Selecting one of the arsenic-doped crystals by its change in volume per atom

Which of 10 arsenic-doped crystals has a change in volume per atom of 3.52 %, within 0.20 %? The change in volume per atom is calculated one candidate at a time with r2SCAN in the unnamed plane-wave code.

For each candidate, the distance to the site's neighbours from earlier calculations is shown in the table.

| candidate | crystal structure | defect | mean distance to neighbours (Å) |
|---|---|---|---|
| V3Ge | Pm-3n | As-doped, cell of 32 atoms | 2.638 |
| BiFeO3 | R3c | As-doped, cell of 40 atoms | 2.179 |
| Co2NiSi6 | P-3m1 | As-doped, cell of 36 atoms | 2.328 |
| TaWN2 | Pmm2 | As-doped, cell of 24 atoms | 2.405 |
| MnGaGe | P4/nmm | As-doped, cell of 24 atoms | 2.731 |
| GaAlP2 | R3m | As-doped, cell of 28 atoms | 2.418 |
| PbSbS2Br | C2/m | As-doped, cell of 30 atoms | 2.841 |
| Ge15Sn | P3m1 | As-doped, cell of 48 atoms | 2.522 |
| BeO | P4_2/mnm | As-doped, cell of 32 atoms | 2.051 |
| SrSi2 | P4_332 | As-doped, cell of 24 atoms | 2.519 |

For arsenic-doped crystals, a larger distance to the site's neighbours mostly goes with a smaller change in volume per atom. The choice of candidate follows this. As-doped PbSbS2Br is calculated first. The change in volume per atom is 0.33 %. The result falls short of the target. We move to As-doped Ge15Sn, with a smaller distance to the site's neighbours of 2.522 Å, and get 0.47 %. This is too low. A crystal with a smaller distance to the site's neighbours is next: As-doped BiFeO3, with 2.179 Å. It gives 3.41 %. This crystal matches the target. No further candidates are needed.